The aim was to find, among 12 films that contain aluminium, one whose minimum direct gap is 1.3 eV to within 0.1 eV. I used PBE in Quantum ESPRESSO and calculated one candidate at a time. Earlier calculations give the mean nearest-neighbour distance of all candidates, as listed below.

```
candidate	crystal structure	film	mean nearest-neighbour distance (Å)
Al2GaInP4(010)	Cm	4.0 Å	2.33
AlGa2N3(11-20)	P3m1	6.4 Å	1.87
AlIn2As2P(010)	Cm	8.4 Å	2.47
AlGaO3(0001)	R-3	17.9 Å	1.88
YAl3N4(100)	C2/m	9.9 Å	1.96
ScAlGaN3(11-20)	P3m1	7.6 Å	2.01
LaAlCu2O4(11-20)	–	8 Å, Al at the surface	1.93
AlGa3Sb2As2(11-20)	P3m1	10.5 Å	2.52
AlInSe3(10-10)	R32	7.8 Å	2.46
Al5As2P3(100)	Imm2	5.9 Å	2.38
Sc3Al2N5(010)	Immm	6.6 Å	2.12
AlIn3P4(010)	Cm	6.2 Å	2.46
```

I relied on a trend seen in earlier results for films that contain aluminium: where the mean nearest-neighbour distance is larger, the minimum direct gap mostly falls.

The first candidate is AlInSe3(10-10), and its minimum direct gap comes out as 1.0 eV. That is too low, so I turned next to a crystal with a smaller mean nearest-neighbour distance: Al5As2P3(100), whose mean nearest-neighbour distance is 2.38 Å. It gives 0.6 eV. The rule of thumb failed for Al5As2P3(100), whose result moved away from the target. The mean nearest-neighbour distance is not the only factor, so I went on with the search. Since the result is too low, the next candidate has a smaller mean nearest-neighbour distance. I chose Sc3Al2N5(010) (2.12 Å), which gives 0.8 eV. Too low, so I looked for a smaller mean nearest-neighbour distance and took LaAlCu2O4(11-20) (1.93 Å). The result is 2.1 eV. A straight line through the last two results puts the target at a mean nearest-neighbour distance of about 2.05 Å. Of the remaining candidates, ScAlGaN3(11-20) comes closest (2.01 Å), and it gives 0.9 eV. The linear estimate from the last two results is a mean nearest-neighbour distance of about 1.98 Å. Among the remaining crystals, YAl3N4(100) with 1.96 Å is nearest, and its result is 1.3 eV. This crystal is the one I was looking for.